# Finding the strain along the line at right angles to a shortest lattice vector under uniaxial stress that gives MnFeSeS (single layer) a chosen net spin moment per atom

In this search, the setting that changes is the strain along the line at right angles to a shortest lattice vector under uniaxial stress, and the goal is a net spin moment per atom of 0.305 μB for MnFeSeS (single layer), within 0.005 μB. All runs use LDA in PySCF 2.15.1. Before these calculations, each structure was relaxed with another method, PBEsol. The calculations can only be carried out at a fixed set of settings, namely -2.4, 0, +1.2 and +2.4 %.

At 0 %, the starting point, the result is 0.256 μB. This falls short of the target. One result alone cannot tell us the direction to go, so we try +1.2 % next and get 0.289 μB. Still short of the target, we push on to +2.4 %. The run there yields 0.315 μB. Here the search comes up empty. The results for +1.2 % and +2.4 % lie on either side of 0.305 μB, and there is no setting between them to try. Neither is within the tolerance, though +2.4 % is the closer one, with 0.315 μB. Joining the two results with a straight line gives an estimate of about +1.9 %.

The table below lists every run described above, in the order in which it was carried out.

| strain (%) | net moment per atom (μB) |
|---|---|
| 0 | 0.256 |
| 1.2 | 0.289 |
| 2.4 | 0.315 |